The question is which strain along a shortest lattice vector under uniaxial stress gives GaTe (single layer) a minimum direct gap of 2.000 eV, within 0.006 eV. It was answered by calculations with PBEsol in GPAW. Calculations are available only at the following settings: -0.75, 0, +0.75 and +1.5 %.

The first run, at 0 %, gives 1.989 eV. The result lies below the target. To learn which way to move, a second run was made at +0.75 %, and it gives 1.921 eV. The last step went the wrong way, so the next run is at -0.75 %, on the other side. It gives 2.004 eV. That meets the target within the tolerance, which ends the search after three runs.

Each run discussed above appears in the table below, in the order it was performed.

```
strain (%),minimum direct gap (eV)
0,1.989
0.75,1.921
-0.75,2.004
```